Question: for which pressure is the lattice parameter b of Cd4TeSeS2 (Pm) equal to 4.310 Å, within 0.003 Å? I settle it with calculations at the PBE+D3(BJ) level in CP2K. For the calculations, I am limited to 0, 0.5, 1, 1.5 and 2 GPa.

At 0.5 GPa I obtain 4.295 Å.
The result is too low. I know that pressure usually shortens the lattice parameters, so the next setting is 0 GPa. It gives 4.309 Å.
This satisfies the tolerance, so no further run is needed.